### K4BrCl3 (Pmmm): the biaxial strain in the (010) plane that gives a chosen band gap

Goal: the biaxial strain in the (010) plane at which the band gap of K4BrCl3 (Pmmm) reaches 5.724 eV, within 0.005 eV. Calculations use LAK in VASP 6.6.1. Relaxation of the structures preceded these runs and used LDA. The available settings are -2.4, -1.2, 0, +1.2 and +2.4 %. No others can be run.

The first run is at 0 %. It gives 5.800 eV. The value lies above the target. A second run at -2.4 % should show the direction. It gives 5.825 eV. The value moved away from the target. +1.2 %, on the other side, gives 5.763 eV. The last two points on a straight line give about +3.5 % for the target. The run goes to +2.4 %, the nearest option, and gives 5.724 eV. The target was 5.724 eV. This result is within the tolerance. No further runs are needed.